Selecting from crystals of space group P4/mmm that contain oxygen by density

Which of 16 crystals of space group P4/mmm that contain oxygen reaches a density of 6.101 g/cm³, within 0.100 g/cm³? To answer this, the density is computed with r2SCAN in VASP for one candidate at a time. Already known for every candidate, the mean atomic mass is given in the following table.

\begin{tabular}{lr}
\hline
candidate & mean atomic mass (u) \\
\hline
Sr3Hf2NbO9 & 57.1 \\
TiPbSO2 & 63.8 \\
CsLaGe2O6 & 51.3 \\
SiGePb6O2 & 137.6 \\
Sc2ZnGeO6 & 32.4 \\
Ba3Sr5Ti8O24 & 40.4 \\
Sr2ZrSnO6 & 48.1 \\
Sr6GaBiO2 & 83.6 \\
KNb4O5F & 46.3 \\
Sr2InSbO6 & 50.8 \\
Sr3ZrHf2O9 & 57.0 \\
BaCaTa2O6 & 63.5 \\
Ba2NbAlO6 & 49.1 \\
SrCdO2 & 58.0 \\
BaTi2PbO6 & 53.6 \\
Nb4TlO5F & 61.4 \\
\hline
\end{tabular}

The choice is guided by earlier results for crystals of space group P4/mmm that contain oxygen, where the density is mostly higher when the mean atomic mass is higher.

For CsLaGe2O6, the first crystal calculated, the density is 7.115 g/cm³. Since the result lies above the target, a crystal with a lower mean atomic mass is taken next: Sc2ZnGeO6, at 32.4 u, which gives 5.100 g/cm³. The linear estimate from the last two results is a mean atomic mass of about 41.8 u. Among those left, Ba3Sr5Ti8O24 lies closest (40.4 u) and gives 5.466 g/cm³. The result falls short of the target, so the search moves to Sr2InSbO6, whose mean atomic mass of 50.8 u is higher. It gives 6.140 g/cm³. With this value the crystal meets the requirement, and no further candidates need to be calculated.